Here we search among 11 crystals that contain gadolinium for a crystal with a maximum atomic spin moment of 6.88 μB, give or take 0.01 μB. Each candidate is calculated separately with PBE+U in VASP 6.6.1.

The volume per atom of each candidate is already known from earlier calculations, and the table below lists it.

```
candidate,structure,volume per atom (Å³)
SrGdSi4N7,P6_3mc,12.3
GdRh6Si4,P-6m2,14.7
GdTi3F15,R3m,13.5
Rb2NaGdCl6,Fm-3m,32.0
GdZn10Cd,Imma,16.8
Gd5Ni6Pd3As7,P-6,17.5
Gd2Al3Ni,P6_3/mmc,19.4
Gd3RhRu,P6_3/m,24.7
Gd4ZrNiBi9,P2/c,29.1
Ca2GdGaAs3,Pnma,25.1
Gd2Cu6As2P3,I4/mmm,16.3
```

We can let earlier results guide the search. Among crystals that contain gadolinium, those with a larger volume per atom have mostly also shown a larger maximum atomic spin moment.

A first calculation for SrGdSi4N7 gives 6.84 μB.

To bring the value up toward the target, we pick a crystal with a larger volume per atom, namely Gd2Cu6As2P3 with 16.3 Å³. It yields 6.91 μB.

From a linear estimate based on the last two results, the target lies at a volume per atom of about 14.6 Å³. Among those left, GdRh6Si4 is nearest (14.7 Å³) and gives 6.89 μB.

That is close enough to 6.88 μB, which makes this crystal the one we wanted. We needed three runs to find it.